The question is which of 10 crystals of space group R32 that contain oxygen has a mean nearest-neighbour distance of 1.885 Å, within 0.008 Å. The mean nearest-neighbour distance is calculated with MACE-MPA-0 in MACE 0.3.16, one candidate at a time. For all candidates, the mean atomic mass is available beforehand:

| candidate | mean atomic mass (u) |
|---|---|
| Sc2NbPbO6 | 48.6 |
| ScAl2InO6 | 31.0 |
| LaScAl2O6 | 33.4 |
| LiCuBi2O6 | 58.4 |
| Al3GaO6 | 24.7 |
| MgHfAl2O6 | 35.3 |
| LaIn2BiO6 | 67.4 |
| LaScIn2O6 | 51.0 |
| HfAl2PbO6 | 53.6 |
| LiTa2CuO6 | 52.8 |

Within crystals of space group R32 that contain oxygen, those with a higher mean atomic mass have mostly shown a larger mean nearest-neighbour distance in earlier results, and the selection follows this rule. For ScAl2InO6, the first candidate, the result is 1.977 Å. The value is too high, which points to a lower mean atomic mass. The next candidate, Al3GaO6 at 24.7 u, gives 1.881 Å. This crystal meets the target of 1.885 Å, so the search ends after two runs.